A search of crystals of space group Pnnm for a prescribed mean nearest-neighbour distance

This section searches 11 crystals of space group Pnnm for a mean nearest-neighbour distance of 1.7223 Å within 0.0200 Å, calculating one candidate at a time with PET-MAD-S 1.6 in UPET.

The following table lists the candidates together with the mean atomic mass of each, already known.

```
candidate  mean atomic mass (u)
CuAuSn2                   124.5
SiN                        21.0
ZrMoN2                     53.8
OsSb2                     144.6
TiMoN2                     43.0
CuSe2                      73.8
HfMoN2                     75.6
VMoN2                      43.7
Ca3In2As4                  72.2
OsSe2                     116.1
InSe                       96.9
```

The selection relies on a trend found earlier for crystals of space group Pnnm: a higher mean atomic mass mostly accompanies a larger mean nearest-neighbour distance.

VMoN2 is calculated first and gives 2.1053 Å. Too high a result calls for a lower mean atomic mass. The candidate SiN, at 21.0 u, gives 1.7357 Å. The result for SiN, 1.7357 Å, meets the target of 1.7223 Å. The search ends after two runs.